For ZnSnO2 (P4mm), the question is what pressure gives a mean nearest-neighbour distance of 2.033 Å, within 0.001 Å. Runs at different settings were calculated in the unnamed code with r2SCAN+rVV10. Calculations can only be carried out at the following settings: 0, 1.5, 3, 4.5 and 6 GPa.

Starting at 0 GPa, the calculated value is 2.044 Å.
Because pressure usually brings the atoms closer together, and the value at this point is too high, it makes sense to move to 3 GPa. This run gave 2.037 Å.
The last two results suggest, using a straight line, that the target lies at about 4.7 GPa. The run at 4.5 GPa, the nearest available setting, gives 2.034 Å.
This result is close enough to the target of 2.033 Å, and the search stops after three runs.